At which strain along [11-20] under uniaxial stress does the mean nearest-neighbour distance of YScIn2N4 (R-3m) come to 2.2926 Å, to within 0.0030 Å? This is answered here by r2SCAN calculations using the unnamed plane-wave code. The available settings are restricted to -4.5, -3, -1.5 and 0 %.

The first run, at 0 %, gives 2.3273 Å. A value that is too high has been obtained up to this point. Given that stretching a crystal usually moves its atoms apart, the next run is made at −3 %. The result is 2.2916 Å. The tolerance is met, and no further runs are needed. In all, two runs were made.